The task is to find the biaxial strain in the (001) plane at which InAg (C2/m) has a Fermi velocity of 12.203 ×10⁵ m/s, to within 0.020 ×10⁵ m/s. The Fermi velocity is calculated with PBEsol in CP2K 2026.2. The available settings are -3.6, -2.4, -1.2 and 0 %, and no other values can be run.

A first run is made at -3.6 %, and it gives 12.530 ×10⁵ m/s. Next comes -2.4 %, which gives 12.510 ×10⁵ m/s. It is chosen because the first run, made at the extreme setting, gave a value that was too high, so only settings on the opposite side are left to try.

Since the last step helped but fell short, the next run goes further, to -1.2 %, and gives 12.391 ×10⁵ m/s. The linear estimate from the last two runs is about +0.7 %. The closest setting we can use is 0 %, and there the result is 12.190 ×10⁵ m/s. No more runs are needed, since this result is within the tolerance of the target.